Search over strain along [010] under uniaxial stress for a chosen band gap of InBrO (Pmmn)

The question for this entry: at which strain along [010] under uniaxial stress does the band gap of InBrO (Pmmn) reach 2.358 eV, within 0.010 eV? We answer it with MS2 calculations in VASP 6.6.1. We did not relax the structures again here. They come from an earlier relaxation with PBE+D3(BJ). Runs are possible only at 0, +1.5, +3 and +4.5 %.

The first run, at 0 %, gives 2.426 eV. The first run sat at one end of the available range and came out too high, so only settings on one side remain. The next run uses +3 % and gives 2.288 eV. Fitting a straight line to the last two runs gives an estimate of about +1.5 %. We take +1.5 %, as close as we can get, and obtain 2.357 eV. That meets the target: at +1.5 % the result is 2.357 eV, after three runs in total.